**Searching crystals that contain germanium for a wanted longitudinal speed of sound**

This search asks which of 12 crystals that contain germanium reaches a longitudinal speed of sound of 5.983 km/s, within 0.100 km/s. We use PET-OMat-S in UPET and calculate one candidate at a time.

For each candidate we already know the mean atomic mass, as the following table shows.

\begin{tabular}{lrr}
\hline
candidate & structure & mean atomic mass (u) \\
\hline
Si3GeC2 & P3m1 & 30 \\
Cu2HgGeTe2S2 & Fmm2 & 90 \\
Si4GePb2C5 & Cm & 55 \\
CoNi2Si2Ge & Pm & 51 \\
Ni2Pd2SiGe3 & Pm & 72 \\
CoNiPt2Ge4 & Pm & 100 \\
Si3GeC2 & Cc & 30 \\
Ge4C & I-4m2 & 61 \\
Ge3Sn2Pb2C & R3m & 110 \\
Ge9Pb & Imm2 & 86 \\
Li18Si3Ge5 & P3m1 & 22 \\
ZrCo6Si5Ge & P6mm & 51 \\
\hline
\end{tabular}

To choose among the candidates, we relied on a trend seen in earlier results for crystals that contain germanium: a higher mean atomic mass mostly goes with a lower longitudinal speed of sound.

First we calculate Ni2Pd2SiGe3, which gives 4.859 km/s. That lies below the target, so we move to CoNi2Si2Ge, which has a lower mean atomic mass of 51 u. The calculation gives 5.957 km/s. This is the crystal we were looking for, so the search ends here after two runs.